# Identifying crystals that contain silicon with a target effective electron mass

This study searches 11 crystals that contain silicon for an effective electron mass of 0.43 mₑ within 0.01 mₑ. Each candidate is evaluated in turn with PBEsol as implemented in VASP. The candidates are listed below together with their band gap, as obtained in earlier calculations.

```
candidate      structure  band gap (eV)
Ba2SrAl3Si3H3         R3            0.6
SiGeSn6O16          Immm            1.0
Zr5SiN8            F-43m            0.6
Mg2Cd2SiGeO8        Imm2            1.7
Si2GeSnO8           C2/m            2.5
Mg4SiSnO8          F-43m            3.1
Ag2SiSnCO7        P2_1/m            1.6
Si9GePb2C12         P3m1            1.8
Si2SnO6             C2/c            3.2
Ba4AlGa3Si4H4       P3m1            0.5
Si3GeO8             Pmmm            3.9
```

For crystals that contain silicon, earlier data suggest that the effective electron mass is mostly larger where the band gap is larger, which is used to direct the search. The search starts with Mg2Cd2SiGeO8, yielding 0.27 mₑ. With the value too low, a larger band gap is sought, and Mg4SiSnO8 (3.1 eV) is selected. It returns 0.33 mₑ. The result is below the target, so Si3GeO8, with a larger band gap of 3.9 eV, is calculated next and gives 0.42 mₑ. Agreement with 0.43 mₑ is achieved within the tolerance, identifying this crystal as the one sought.